### The maximum zone-centre phonon frequency without LO shift of crystals that contain aluminium and a search for a set value

There are 11 crystals that contain aluminium to choose from. We want one with a maximum zone-centre phonon frequency without LO shift of 446.8 cm⁻¹, give or take 20.0 cm⁻¹. We calculate one candidate at a time with r2SCAN in VASP. Earlier calculations give the mean nearest-neighbour distance for each candidate. They are listed in the table below.

| candidate | structure | mean nearest-neighbour distance (Å) |
|---|---|---|
| Al2InAs3 | I-4m2 | 2.49 |
| AlIn2Sb3 | I-4m2 | 2.76 |
| TiAlIrRu | P4mm | 2.61 |
| AlAsS4 | I-4 | 2.19 |
| Al3Pd2 | P-3m1 | 2.53 |
| AlInSbAs | Pmm2 | 2.59 |
| AlInSbN | R3m | 2.16 |
| Al4Sb2AsP | Pmm2 | 2.49 |
| Al2GaN3 | P4/nmm | 2.01 |
| AlSb | rock salt | 2.87 |
| SrAl2P2 | P6_3/mmc | 2.57 |

Earlier results for crystals that contain aluminium show a trend. Those with a larger mean nearest-neighbour distance mostly have a lower maximum zone-centre phonon frequency without LO shift. I used this to choose the next candidate.

For Al4Sb2AsP, the first candidate, we get 389.3 cm⁻¹. The value is too low, so the next crystal needs a smaller mean nearest-neighbour distance. We try AlAsS4 (2.19 Å) and get 454.8 cm⁻¹. This result is within the tolerance, so the search is over. This is the crystal we wanted.